Finding the strain along [0001] under uniaxial stress that gives LuYO3 (P3m1) a wanted minimum direct gap

We want to find the strain along [0001] under uniaxial stress at which LuYO3 (P3m1) attains a minimum direct gap of 4.45 eV, to within 0.01 eV. This is done with a series of calculations using AM05 in Quantum ESPRESSO 7.5. The settings available for the runs are limited to 0, +0.8, +1.6 and +2.4 %.

The search opens with a run at 0 %, and the result is 4.52 eV. The first run already used a setting at one end of the available range, and its value came out too high. Only settings on one side of it are therefore left to try, so the search moves on to +1.6 %, which gives 4.46 eV. Since this is within the tolerance, no further runs are needed, and the search ends after two runs.